Searching crystals that contain arsenic for a crystal with a chosen Debye temperature

One of 15 crystals that contain arsenic is wanted with a Debye temperature of 437.12 K, within 10.00 K. Candidates are calculated one at a time with PET-OMat-S, using UPET 0.3.1.

Earlier calculations already provide the mean nearest-neighbour distance of each candidate, listed in the table below.

| candidate | structure | mean nearest-neighbour distance (Å) |
|---|---|---|
| TiInAs2 | P3m1 | 2.5625 |
| AlGa2AsN2 | Imm2 | 2.0270 |
| Al2Ga2SbAs2P | Aem2 | 2.4720 |
| Zr2AsN | P4/mmm | 2.5449 |
| In5Sb4As | R3m | 2.8125 |
| Al4AsP2N | Pm | 2.1711 |
| Al3In3SbAs2P3 | Pm | 2.5019 |
| WMoAs2P2 | Cm | 2.3777 |
| In5Sb3As2 | R3m | 2.7657 |
| MgVAsP | P-6m2 | 2.5189 |
| AlInAsP | P3m1 | 2.4561 |
| Ga3InSb3As | Cm | 2.6242 |
| Al5As3P2 | R3m | 2.4261 |
| Al3Ga2In3As6P2 | Pm | 2.4770 |
| CaLiAlAs2 | Pmmm | 2.6754 |

In earlier calculations on crystals that contain arsenic, a larger mean nearest-neighbour distance has mostly been accompanied by a lower Debye temperature, which gives the search a sensible direction.

1. First in line is WMoAs2P2, with a calculated Debye temperature of 451.05 K.
2. The value lies above the target. A larger mean nearest-neighbour distance is needed, and Al5As3P2, with 2.4261 Å, gives 430.14 K.

With that, the target of 437.12 K is met within the tolerance, and the search has found its crystal after two runs.